Finding the pressure that gives ScS (rock salt) the wanted Drude plasma energy

The task is to find out at which pressure the Drude plasma energy of ScS (rock salt) equals 6.79 eV, within 0.02 eV, using calculations with r2SCAN in the unnamed code. The available settings are 0, 2, 4 and 8 GPa, and runs can only be done at these values.

At 8 GPa, the first calculation gives 7.07 eV. Here is what we know so far: the first run used the end of the range, and its value is too high. The remaining settings all lie on one side of it. Trying 2 GPa next, we get 6.79 eV. This falls within the tolerance, so the search is finished.